The task is to find the biaxial strain in the (001) plane that puts the density of WMoSi3Ge (P4mm) at 8.40 g/cm³, with a tolerance of 0.02 g/cm³. We calculate with PBE, using CP2K. The available settings are 0, +1.2, +2.4 and +3.6 %. There are no runs at any other setting.

At 0 %, the result is 8.57 g/cm³. We know that stretching a crystal usually lowers its density. With the current value too high, that points to +2.4 %, and the run there gives 8.24 g/cm³. A straight line through the last two runs reaches the target at about +1.2 %. The nearest available setting is +1.2 %, which gives 8.40 g/cm³. That is close enough to 8.40 g/cm³, within the tolerance, so the search ends after three runs.